Among 8 bismuth-doped crystals that contain sulfur, a crystal with a maximum gap near the Fermi level of 0.372 eV (tolerance 0.040 eV) was sought. Each candidate was calculated in turn with r2SCAN+D3(BJ) in the unnamed plane-wave code. Previously calculated distances to the site's neighbours of the candidates are listed below.

\begin{tabular}{lrrr}
\hline
candidate & crystal structure & defect & mean distance to neighbours (Å) \\
\hline
BaAu2SnS4 & C222\_1 & Bi-doped, cell of 32 atoms & 2.66 \\
As2S3 & P2\_1/c & Bi-doped, cell of 40 atoms & 2.58 \\
GaS & P6\_3/mmc & Bi-doped, cell of 32 atoms & 2.72 \\
MoSeS & P6\_3mc & Bi-doped, cell of 24 atoms & 2.68 \\
HfS2 & CdI2 type & Bi-doped, cell of 27 atoms & 3.03 \\
In2S3 & R-3c & Bi-doped, cell of 40 atoms & 2.76 \\
Sb2S3 & C2/m & Bi-doped, cell of 30 atoms & 2.99 \\
Ga3Se2S & P3m1 & Bi-doped, cell of 36 atoms & 2.65 \\
\hline
\end{tabular}

Among bismuth-doped crystals that contain sulfur, earlier data showed distance to the site's neighbours and maximum gap near the Fermi level mostly moving in opposite directions: a larger distance to the site's neighbours usually meant a smaller maximum gap near the Fermi level. Candidates were picked accordingly.

Bi-doped GaS was calculated first. Its maximum gap near the Fermi level came out at 1.154 eV. The value was above the target. Bi-doped Sb2S3 followed, with a larger distance to the site's neighbours of 2.99 Å, and yielded 0.867 eV. Too high. The next candidate, Bi-doped HfS2, had a larger distance to the site's neighbours (3.03 Å) and gave 0.238 eV. Result: no crystal found. The rule used for the search, together with the results obtained, indicated a distance to the site's neighbours between 2.99 Å and 3.03 Å. None of the candidates not yet tried lay within those limits. The closest was Bi-doped HfS2, at 0.238 eV. In total, three runs were made.